Locating the number of layers at which HfS2 (CdI2 type) attains a given band gap

We seek the number of layers at which the band gap of HfS2 (CdI2 type) equals 0.84 eV to within 0.01 eV. The calculations use LDA as implemented in SIESTA. All structures used here were relaxed beforehand with PBE+D3(BJ). Runs are limited to 1, 2, 3 and 5 layers, and no intermediate settings are available.

The first run, at 1 layer, gives 1.04 eV.

At the extreme setting used first, the value was too high. Settings on one side are therefore the only ones left, and 3 layers was tried next. It gave 0.92 eV.

Since the last step moved toward the target but fell short, the next setting is 5 layers, further along. The result is 0.84 eV.

This agrees with the target of 0.84 eV within the tolerance, and the search ends after three runs.